# Biaxial strain in the (001) plane needed for a chosen strain normal to the plane in AlPbH2O2F3 (P-1)

We look for the biaxial strain in the (001) plane at which AlPbH2O2F3 (P-1) has a strain normal to the plane of -1.0 %. A deviation of up to 0.2 % is accepted. Each run is a CHGNet 0.3.0 calculation with the chgnet package. Only the settings -2.4, -1.2, +1.2 and +2.4 % are available for runs.

Starting point: -2.4 %. This gives 2.1 %.

So far the result is too high. From physics, a crystal that is stretched in a plane usually gets thinner across it. The next setting is chosen on the side this points to. +1.2 % gives -0.9 %. That is within the tolerance of the target. The search ends here.